**Finding the biaxial strain in the (100) plane at which BaCaTi2O6 (I-42m) reaches a target volume per atom**

Calculations with PET-MAD-S 1.6 in UPET 0.3.1 are used to determine the biaxial strain in the (100) plane at which the volume per atom of BaCaTi2O6 (I-42m) equals 12.233 Å³, within a tolerance of 0.030 Å³. Calculations can be carried out only at the following settings: 0, +1.2, +2.4 and +3.6 %.

A first calculation is made at +2.4 %. The result is 12.448 Å³. It is known that stretching a crystal usually gives it more volume. With the present value too high, the search therefore continues with 0 %, and the result is 12.040 Å³.

From the last two runs, a linear estimate gives about +1.1 %. The next run is made at +1.2 %, the setting closest to it, with the result 12.243 Å³. Since this is within the tolerance, the search is complete.

The table below lists all runs described above, in the order in which they were carried out.

```
strain (%)	volume per atom (Å³)
2.4	12.448
0	12.040
1.2	12.243
```